Biaxial strain in the (001) plane as a means to set the volume per atom of HfSi2SnO8 (Imm2)

The aim here is to find the biaxial strain in the (001) plane that gives HfSi2SnO8 (Imm2) a volume per atom of 9.933 Å³, within 0.020 Å³. All runs use r2SCAN, in VASP. The available runs are limited to -0.8, 0, +0.8 and +1.6 %.

Starting at +1.6 %, the value is 10.291 Å³. So far the value is too high. It is known that stretching a crystal usually gives it more volume. The search therefore moves to +0.8 %, which gives 10.170 Å³. A straight line through the last two runs reaches the target at about −0.77 %. The nearest setting available is −0.8 %. It gives 9.935 Å³. That is within the tolerance, so no further run is needed.

The table that follows summarises the runs. Their order is the order of calculation.

```
strain (%)	volume per atom (Å³)
1.6	10.291
0.8	10.170
-0.8	9.935
```